To find which of 16 crystals that contain silicon has a density within 0.400 g/cm³ of 7.196 g/cm³, I calculated the candidates in turn with PET-OMat-S, using UPET 0.3.1. These are the candidates, each with its known mean atomic mass:

```
candidate,mean atomic mass (u)
MnPtSiGe (P2_1),88
Pd3W3SiGe2 (P-6),116
HfSi2O6 (C2),37
ZrWSi2 (Pmmm),83
VPdSiGe (Pm),65
TiTaNi2Si4 (P2/m),57
ZrNiSi2Ge2 (C2),59
PtIrSi2 (Pmc2_1),111
Hf3VAlSi3 (Pm),87
MoSi2 (I4/mmm),51
WSiSn2O8 (R3m),48
RuSiS4 (Cmmm),43
Ru6MoSi6 (P6/mmm),67
NiPtIr2Si4 (Pm),94
NiIrSiGe (Pm),88
Si6GeC7 (I-4m2),23
```

For crystals that contain silicon, previous results suggest that a higher mean atomic mass tends to mean a higher density, and I picked candidates accordingly.

First up was RuSiS4, at 4.096 g/cm³.

That was too low. I tried Ru6MoSi6 next, with a mean atomic mass of 67 u, which is higher, and found 7.775 g/cm³.

The last two points, on a straight line, suggest a mean atomic mass of about 63 u. Among those left, VPdSiGe is nearest with 65 u. It came out at 7.064 g/cm³.

So this one fits, and I did not need to look further.